We wanted to find the shear strain between [11-20] and [0001] at which LaTaPb2O6 (R-3) had a minimum direct gap of 2.73 eV, give or take 0.01 eV. For that we ran PBE in Quantum ESPRESSO. Only the settings 0, +1.2, +2.4 and +3.6 % are admissible for the calculations.

At 0 %, the starting point, the calculation gave 2.86 eV. That first run, at the outermost setting, gave a value that was too high. Nothing lay past it, so we went the other way to +2.4 %, and the result was 2.77 eV.

From the last two runs, a linear estimate gave about +3.5 %. We could not run exactly there, so we took +3.6 % and got 2.73 eV. So we had hit the target within the tolerance and stopped.